**Looking through crystals that contain zinc for a crystal of the right Debye temperature**

Out of 12 crystals that contain zinc, which one has a Debye temperature of 309 K, to within 10 K? I calculated the candidates one by one with MACE-MPA-0 in MACE 0.3.16. Here is the mean atomic mass of every candidate, which is already available.

| candidate | structure | mean atomic mass (u) |
|---|---|---|
| MgZnAl4O8 | F-43m | 23.3 |
| MgZnSe2 | R-3m | 61.9 |
| ZnCdHgS3 | P3m1 | 79.1 |
| ZnCd3Si2Ge2O12 | P1 | 39.8 |
| Zn3CuO4 | Amm2 | 40.5 |
| ZnBe3Se2S2 | P3m1 | 39.3 |
| ZnTeO4 | Pnma | 42.8 |
| Ca2ZnO3 | P-3m1 | 32.3 |
| MgZn2CdO4 | Cm | 41.4 |
| ZnCdCu2O4 | P4/mmm | 46.1 |
| ZnBeCdS3 | P3m1 | 47.2 |
| Zn4TeO7 | F-43m | 41.8 |

Earlier results show that, for crystals that contain zinc, those with a higher mean atomic mass mostly have a lower Debye temperature. The choice of candidates follows this. Starting with Zn3CuO4, the calculated Debye temperature is 340 K. That is too high, so the next candidate should have a higher mean atomic mass: Zn4TeO7, with 41.8 u. It gives 370 K. Against the trend, Zn4TeO7 ends up further from the target. That means the mean atomic mass does not account for everything. Since the result is too high, I moved to a crystal with a higher mean atomic mass, namely ZnBeCdS3 (47.2 u), which gives 316 K. This crystal matches the target within tolerance, which ends the search.